Screening crystals that contain bromine by minimum direct gap

Question: which of 10 crystals that contain bromine has a minimum direct gap of 3.374 eV, within 0.200 eV? The minimum direct gap is calculated with PBE in ABINIT, one candidate at a time.

Earlier calculations give the formation energy of each candidate:

| candidate | structure | formation energy (eV/atom) |
|---|---|---|
| Cs3HBr2 | P-6m2 | -1.26 |
| KBr | rock salt | -1.83 |
| Mg2AsBr | R3m | -0.76 |
| InBr | CsCl type | -0.71 |
| KLiPdBr4 | Pmmm | -1.11 |
| K3I2Br | P-3m1 | -1.68 |
| Li4H3BrO3 | P2_1/m | -1.59 |
| K2TeBr6 | Fm-3m | -1.12 |
| K2SnI4BrCl | I4mm | -1.09 |
| Na6BrCl5 | Cmmm | -1.81 |

In earlier results for crystals that contain bromine, formation energies and minimum direct gaps mostly move in opposite directions. A higher formation energy thus suggests a smaller minimum direct gap.

The first candidate is Mg2AsBr. Its minimum direct gap comes out as 0.158 eV. To raise the result, the next crystal has a lower formation energy: Li4H3BrO3, -1.59 eV/atom, giving 4.565 eV. By a straight line through the last two points, the target lies near a formation energy of -1.37 eV/atom. Cs3HBr2, with -1.26 eV/atom, comes closest and gives 3.042 eV. After three runs, the search ends without a match. The results so far and the rule that guided the search put the wanted formation energy between -1.59 eV/atom and -1.26 eV/atom, but no untried candidate falls in that range. The closest result was that of Cs3HBr2, at 3.042 eV.